## Selecting from crystals that contain zirconium by electronic permittivity

Among 15 crystals that contain zirconium, which has an electronic permittivity of 4.36, within 0.10? We calculate the electronic permittivity for one candidate after another with PBEsol in the unnamed code. The band gap of each candidate is known from earlier calculations and is listed below.

```
candidate   structure  band gap (eV)
Ba2ZrO4        I4/mmm          2.996
ZrTiZn2O6          R3          3.120
MgZr2O5          Cmcm          4.337
BaSrZrSnO6     P4/nmm          4.354
ZrSnO3           P4mm          1.278
ZrSi4GeN8          Pm          2.525
ZrZnO3            R-3          3.955
ZrSnO3            R3m          2.683
ThZr2O6         P-31m          4.102
BaZr2PbO6       I-42m          3.287
Cs2ZrBr6        Fm-3m          2.718
Zr2TiZn3N6       P31m          1.728
Zr5HfN8           I-4          1.442
ZrSiO4       I4_1/amd          4.697
BaZr2SnO6       I-42m          2.643
```

Among crystals that contain zirconium, a larger band gap mostly goes with a lower electronic permittivity, according to earlier results. The search uses this rule. Start with BaZr2SnO6. The result is 6.22. The value exceeds the target, so the choice moves to a larger band gap. ZrZnO3 (3.955 eV) gives 4.99. A linear estimate based on the last two runs points to a band gap of about 4.627 eV. ZrSiO4, at 4.697 eV, is the nearest remaining choice and gives 4.19. Linear estimate from the last two points: a band gap of about 4.539 eV. The closest remaining candidate is BaSrZrSnO6, at 4.354 eV, which gives 4.51. The search for a crystal with 4.36 ends without a match. The rule and the results so far place the required band gap between 4.354 eV and 4.697 eV. No untried candidate has band gap in this range. The closest of the computed values was that of BaSrZrSnO6, namely 4.51.